The task is to find, among 13 crystals that contain hafnium, one with a mean nearest-neighbour distance of 2.16 Å within 0.03 Å. Candidates are calculated one after another using PBEsol in SIESTA.

For every candidate, the mean atomic mass is already known and is given in the following table.

| candidate | structure | mean atomic mass (u) |
|---|---|---|
| ZrHfO4 | I-4m2 | 55.62 |
| HfTiO4 | F-43m | 48.39 |
| HfInAu2 | Heusler | 171.81 |
| HfTa2NbO8 | Imm2 | 63.44 |
| HfSi2GeSn2N8 | Pm | 46.91 |
| Zr2Hf2N3 | R3m | 83.06 |
| Hf2Ti2N3 | R3m | 70.68 |
| ZrHfN2 | R-3m | 74.43 |
| ZrHfTi2Nb2N6 | C2 | 52.94 |
| HfTi2MoSi8 | Pm | 49.57 |
| HfTi3O8 | I-42m | 37.51 |
| HfS2 | Fd-3m | 80.87 |
| HfTaSiC | R3m | 99.88 |

To guide the choice, we rely on earlier results for crystals that contain hafnium: where the mean atomic mass is higher, the mean nearest-neighbour distance is mostly larger as well.

1. First, Zr2Hf2N3 is calculated, giving a mean nearest-neighbour distance of 2.25 Å.
2. The result is above the target, so we move to a crystal with a lower mean atomic mass. We choose ZrHfN2 (74.43 u), which gives 2.25 Å.
3. This is too high, so the next candidate should have a lower mean atomic mass: Hf2Ti2N3, with 70.68 u. It gives 2.16 Å.

That matches the target of 2.16 Å within the tolerance, and the search is complete after three runs.